# AuPd (R-3m): in-plane stress against biaxial strain in the (11-20) plane

We look for the biaxial strain in the (11-20) plane at which AuPd (R-3m) has an in-plane stress of 3.00 GPa. A deviation of up to 0.60 GPa is accepted. Each run is an r2SCAN calculation with VASP. The list of possible settings is fixed: -3, -1.5, +1.5 and +3 %. Runs at other settings are not possible.

The search begins at +3 %, with a result of 6.63 GPa. The search stands at a value that is too high. It is known that more stretching needs more tensile stress. Following that, the next setting is -1.5 %. It gives -3.29 GPa. Drawing a straight line through the last two results gives about +1.4 %. The next run is at +1.5 %, the nearest option. The result is 3.38 GPa. This value is close enough to the target of 3.00 GPa. The search took three runs.